**Dependence of the mean nearest-neighbour distance of Al3Pd2 (P-3m1) on biaxial strain in the (11-20) plane**

At which biaxial strain in the (11-20) plane does the mean nearest-neighbour distance of Al3Pd2 (P-3m1) come to 2.46 Å, within 0.01 Å? This is determined from PBEsol calculations carried out in VASP 6.6.1. Calculations can be carried out only at -3, -1.5, 0, +1.5 and +3 %.

A first calculation at 0 % gives 2.53 Å.

The current value is too high. It is known that stretching a crystal usually moves its atoms apart. The search therefore moves to −3 %, which yields 2.46 Å.

With this result inside the tolerance, the search ends.